A target effective electron mass among crystals that contain tantalum

The candidates are 11 crystals that contain tantalum. The goal is an effective electron mass of 1.11 mₑ, within 0.05 mₑ. Each candidate is calculated separately with LDA in VASP 6.6.1.

For each candidate, the band gap is already known from earlier calculations. The table shows these values.

| candidate | structure | band gap (eV) |
|---|---|---|
| TaSn2BiO6 | I4/m | 1.00 |
| ScTaSi2O8 | I-4m2 | 3.70 |
| TaNbCu2O6 | R-3 | 0.54 |
| Ba2TaSbO6 | Fm-3m | 1.53 |
| NaLiTa2O6 | Cmmm | 2.27 |
| TaNbIn2O8 | P2 | 3.42 |
| NaTaSeS | P-6m2 | 0.51 |
| TaNbIn2O8 | I-4m2 | 2.48 |
| TaCuO3 | R-3c | 0.77 |
| LuTaO4 | Cmc2_1 | 3.43 |
| TaAlSi2O8 | I-4m2 | 3.89 |

In earlier results for crystals that contain tantalum, the band gap and the effective electron mass mostly rise together. Candidates with a larger band gap are therefore expected to have a larger effective electron mass. This guides the choice.

The search starts with NaTaSeS. The result is 0.45 mₑ. Since the value is too low, the next crystal needs a larger band gap. TaNbIn2O8 (I-4m2) has a band gap of 2.48 eV. Its calculated value is 0.67 mₑ. The value is too low. TaAlSi2O8 is calculated next, because its band gap of 3.89 eV is larger. The result is 1.17 mₑ. A straight line through the last two results puts the target at a band gap of about 3.72 eV. Among the remaining candidates, ScTaSi2O8 comes nearest, at 3.70 eV. It gives 1.58 mₑ. The result for ScTaSi2O8 does not follow the rule of thumb. It lies further from the target. Other factors besides the band gap matter. Since the value is too high, the next crystal needs a smaller band gap. TaNbIn2O8 (P2) has a band gap of 3.42 eV. Its calculated value is 1.14 mₑ. This crystal meets the tolerance. The search among candidates is complete.